# Which of the crystals that contain tin has the wanted band gap

To find which of 10 crystals that contain tin comes within 0.10 eV of a band gap of 2.59 eV, I ran rSCAN in VASP for one candidate at a time. The crystal structures had been relaxed with PBEsol before these calculations. Below is the mean atomic mass of each candidate, which is already known.

```
candidate           mean atomic mass (u)
NaSn (P4/mmm)                       70.8
Mn6GaSnC2 (P4/mmm)                  54.2
GeSnO4 (I4_1md)                     42.6
SiGe2Sn (R3m)                       73.0
SnSiO4 (F-43m)                      35.1
Si5Sn (I-4m2)                       43.2
SrSnO3 (Imma)                       50.9
Ba2TiSnO6 (Fm-3m)                   53.7
BaZrTiSnO6 (F-43m)                  49.1
TiCo2Sn (Heusler)                   71.1
```

For crystals that contain tin, earlier results show a smaller band gap mostly in those with a higher mean atomic mass. The search follows this.

The search begins with NaSn, whose band gap is 0.00 eV.

That is too low, so the next candidate has a lower mean atomic mass: BaZrTiSnO6, at 49.1 u. It gives 2.58 eV.

So this crystal is the one that was wanted, and no further candidates need to be checked.